SnPbSeS (R3m): reaching a set strain normal to the plane by adjusting biaxial strain in the (0001) plane

I am looking for the biaxial strain in the (0001) plane at which the strain normal to the plane of SnPbSeS (R3m) comes to 0.801 % (within 0.200 %), using PBE+SOC in VASP 6.6.1. I have set up calculations at -1.6, -0.8, +0.8 and +1.6 % only. Settings between these values are not possible.

My first calculation was at +0.8 %. The result is -1.041 %. The value so far was too low. Since a crystal that is stretched in a plane usually gets thinner across it, I moved to -1.6 %, on the side this points to, and obtained 1.751 %.

From a straight line through the two most recent points, the target should be near -0.78 %. Running at -0.8 %, the closest available setting, gives 0.849 %. Since this is within the tolerance, no further runs were needed.